**Screening elemental crystals by Debye temperature**

The task is to find, among 12 elemental crystals, one with a Debye temperature of 387.62 K within 20.00 K. Each candidate is calculated in turn with rSCAN in VASP.

For each candidate, earlier calculations provide the mean nearest-neighbour distance:

| candidate | mean nearest-neighbour distance (Å) |
|---|---|
| Re (fcc) | 2.75 |
| Rh (fcc) | 2.69 |
| Au (fcc) | 2.92 |
| C (diamond) | 1.54 |
| Mo (bcc) | 2.73 |
| Ge (diamond) | 2.46 |
| Ag (fcc) | 2.90 |
| Ru (fcc) | 2.68 |
| Pd (fcc) | 2.76 |
| Ir (fcc) | 2.72 |
| Sn (diamond) | 2.85 |
| Si (diamond) | 2.35 |

Among elemental crystals, a larger mean nearest-neighbour distance has mostly gone with a lower Debye temperature in earlier results, so the search uses this as a guide.

The search begins with Mo, which gives 462.63 K. To bring the value down, Re is taken next, since its mean nearest-neighbour distance is larger (2.75 Å). The result is 402.76 K. This is the crystal that was looked for, so the search ends here.